**Matching a set band gap among crystals that contain gallium**

Which of 11 crystals that contain gallium has a band gap of 3.746 eV, within 0.100 eV? The band gap is calculated with PBE in the unnamed plane-wave code, one candidate at a time.

The volume per atom of each candidate, known from earlier calculations:

\begin{tabular}{lr}
\hline
candidate & volume per atom (Å³) \\
\hline
Al2Ga3InN6 (C2/m) & 9.9 \\
GaIn2Sb2P (P3m1) & 30.9 \\
Sc8Al2GaInN12 (P-1) & 11.0 \\
Ga4Te5S (P1) & 31.7 \\
GaInSbN (P222\_1) & 22.5 \\
YGa3O6 (R3) & 11.1 \\
Sr6GaBiO2 (P4/mmm) & 27.6 \\
AlGaO3 (R-3) & 9.4 \\
Zr2Ti2Al3Ga (P2/m) & 17.8 \\
ZnGa4 (Ccce) & 18.9 \\
AlGaIn2N4 (I-4) & 13.4 \\
\hline
\end{tabular}

Earlier results show a pattern for crystals that contain gallium. Those with a larger volume per atom mostly have a smaller band gap, which guides the next pick.

1. The search starts with GaIn2Sb2P, which gives 0.000 eV.
2. To bring the value up, Al2Ga3InN6 follows, whose volume per atom of 9.9 Å³ is smaller. Result: 1.143 eV.
3. Below the target. A smaller volume per atom is tried with AlGaO3 (9.4 Å³), which gives 3.779 eV.

This crystal is the one looked for, found after three runs.